Among 9 crystals that contain aluminium, the search is for a crystal with a bulk modulus of 171.8 GPa, allowing 7.0 GPa. Each candidate's bulk modulus is computed in turn with r2SCAN in the unnamed code. The table below lists the candidates together with their formation energy, as obtained in earlier calculations.

| candidate | structure | formation energy (eV/atom) |
|---|---|---|
| Hf3Al2WC2 | P3m1 | -0.6117 |
| TiAlC2 | P4/mmm | -0.2060 |
| AlGa2In3As6 | P31m | -0.4135 |
| AlGaInP3 | Imm2 | -0.5285 |
| AlGaO3 | R3c | -2.6849 |
| TiAlRu2 | Heusler | -0.8355 |
| AlGaIn4Sb6 | P3m1 | -0.2161 |
| YAl2N3 | P-3m1 | -1.3517 |
| TiAl3 | Pmm2 | -0.2656 |

Among crystals that contain aluminium, previous calculations indicate that a higher formation energy usually goes with a lower bulk modulus. This trend informs which candidate to examine next.

Beginning with TiAl3, the bulk modulus is found to be 108.7 GPa. The result falls short of the target, and the search turns to a lower formation energy. The choice is TiAlRu2, at -0.8355 eV/atom, which yields 226.1 GPa. The target should lie near a formation energy of -0.5719 eV/atom, by a straight line through the last two results. Hf3Al2WC2 has -0.6117 eV/atom, the nearest value left. The calculation gives 162.3 GPa. No crystal emerged from this search. According to the results and the rule that steered it, the crystal in question ought to have a formation energy of between -0.8355 eV/atom and -0.6117 eV/atom, but none of the candidates still untried lies there. The nearest value, 162.3 GPa, belonged to Hf3Al2WC2.